At what biaxial strain in its plane does the density of states near the Fermi level of TaSeS (single layer) reach 0.890 states/eV per atom, within 0.004 states/eV per atom? Calculations with PBE in FLEUR were used to find out. Bear in mind that we can only look at 0, +1, +2 and +4 %, since those are the settings for which runs can be done here.

The first run, at 0 %, gives 0.807 states/eV per atom. The first run sat at one end of the available settings and its value came out too low. That leaves only the settings on one side, so the next run uses +2 %, which gives 0.839 states/eV per atom. From the last two runs, a linear estimate places the target at about +5.2 %. At +4 %, the closest available setting, the result is 0.889 states/eV per atom. The search is finished: the result lies within the tolerance, reached in three runs.